Volume per atom across crystals of space group C2 and the search for a target value

Using PBE in VASP 6.6.1, the volume per atom of 11 crystals of space group C2 is calculated one at a time until one comes to 13.582 Å³, within 0.500 Å³.

Here are the candidates with their mean atomic masses, which are known in advance:

| candidate | mean atomic mass (u) |
|---|---|
| Li2HfMoO6 | 38 |
| Ta2Nb4CN2 | 86 |
| Sb2AsPO10 | 36 |
| ZrTiSi2Ge2 | 57 |
| Mg2SiSnP4 | 40 |
| Al8Cu2PtRu | 53 |
| Sc2Ta2Al3GaSi4 | 60 |
| LiGaAs2O7 | 31 |
| SrCaZr2Nb4O16 | 39 |
| GeC2O6 | 21 |
| ZnCdHg4Te6 | 145 |

Among crystals of space group C2, a higher mean atomic mass has mostly gone with a larger volume per atom in earlier results. That helped decide which candidate to try. Starting with LiGaAs2O7, the result was 11.864 Å³. Since the result is below the target, I moved to a higher mean atomic mass and took Mg2SiSnP4 (40 u), which gave 23.256 Å³. From the two latest results, a straight line suggests a mean atomic mass of roughly 32 u. Among the remaining candidates, Sb2AsPO10 is closest with 36 u. Its result was 13.483 Å³. Since that is close enough to 13.582 Å³, this crystal is the one the search was meant to find, and the search ends after three runs.